We seek the biaxial strain in the (0001) plane at which GaInAsP (P3m1) has a mean nearest-neighbour distance of 2.4946 Å, to within 0.0020 Å, and determine it with PET-OMAD-S calculations in UPET 0.3.1. Calculations are available only at the following settings: -2.4, -1.2, 0, +1.2 and +2.4 %.

A first calculation at 0 % yields 2.4732 Å.

The value so far is too low. Since stretching a crystal usually moves its atoms apart, the next setting lies on the side that corrects this, and it is +2.4 %. It gives 2.4935 Å. This lies within the tolerance of the target, so the search ends after two runs.